The aim was to find the pressure at which LaYO3 (P3m1) has a lattice parameter c of 5.655 Å, to within 0.020 Å, using PBEsol calculations in VASP 6.6.1. Calculations are available only at 0, 5, 10 and 20 GPa, so the answer is limited to these settings.

Starting at 0 GPa, we obtain 5.912 Å.

It is known that pressure usually shortens the lattice parameters. As the value so far is too high, the search turned to 10 GPa, where the result was 5.665 Å.

That is close enough to the target, 5.655 Å, and the search stops here after two runs.